**Setting the density of W (bcc) by variation of pressure**

Target: density of W (bcc) equal to 19.74 g/cm³, within 0.04 g/cm³. The pressure needed is found from PBEsol calculations in GPAW. No settings other than 0, 5, 10 and 15 GPa can be run.

The first run is made at 0 GPa. Result: 19.47 g/cm³.

Because pressure raises the density, and the value obtained so far is too low, the search was moved to 5 GPa. This run gave 19.76 g/cm³. This falls within the tolerance, so no further settings were tried.